## Finding the biaxial strain in the (001) plane at which AlGaPN (Pmm2) reaches a target mean nearest-neighbour distance

Using PBE in VASP, we search for the biaxial strain in the (001) plane at which the mean nearest-neighbour distance of AlGaPN (Pmm2) equals 2.0763 Å to within 0.0008 Å. The only settings at which we can run the calculation are -1, -0.5, 0, +0.5 and +1 %.

The first run, at 0 %, gives 2.0838 Å. To correct a value that is too high, we use the fact that stretching a crystal usually moves its atoms apart. It points to −0.5 % as the next setting, for which we find 2.0800 Å. Fitting a straight line to the last two points, we expect the target at about −0.99 %, so the next run is at −1 %, the nearest available setting. It yields 2.0763 Å. That falls within the tolerance, so no further runs are needed, and the search is complete after three runs.